## Which biaxial strain in the (001) plane gives ZrTi3NbN5 (I4mm) the wanted in-plane stress

Calculations with r2SCAN in the unnamed code determine at which biaxial strain in the (001) plane the in-plane stress of ZrTi3NbN5 (I4mm) reaches -11.981 GPa, to within 2.000 GPa. Only the settings -3, -1.5, +1.5 and +3 % can be computed.

A first calculation at +3 % returns 16.363 GPa. The value so far is too high. Since more stretching needs more tensile stress, the next run uses -1.5 %, which gives -10.659 GPa. This matches the target within the tolerance. The search ends here, after two runs.